# A wanted effective hole mass among crystals of space group Fm-3m: search notes

Among 8 crystals of space group Fm-3m, I want the one whose effective hole mass comes to 1.235 mₑ within 0.030 mₑ. The effective hole mass is calculated with WC in SIESTA 5.4.2, candidate by candidate. Table of band gap for the candidates, taken from earlier calculations:

| candidate | band gap (eV) |
|---|---|
| KLaTi2O6 | 1.715 |
| Ba2ZrSnO6 | 3.700 |
| Sr2ZrPbO6 | 2.274 |
| Cs2AgSbCl6 | 1.107 |
| Ca6SbAsN2 | 0.512 |
| Sr2ZrHfO6 | 3.405 |
| Ca2TiPbO6 | 1.850 |
| Sr2ZrSnO6 | 3.942 |

In earlier results for crystals of space group Fm-3m, band gaps and effective hole masses mostly rise together, a larger band gap with a larger effective hole mass. That guides which candidate I try.

1. I begin with Ba2ZrSnO6 and get 1.186 mₑ.
2. That is below the target. I move to a larger band gap and take Sr2ZrSnO6 (3.942 eV), which gives 1.221 mₑ.

This is the crystal sought. Search finished after two runs.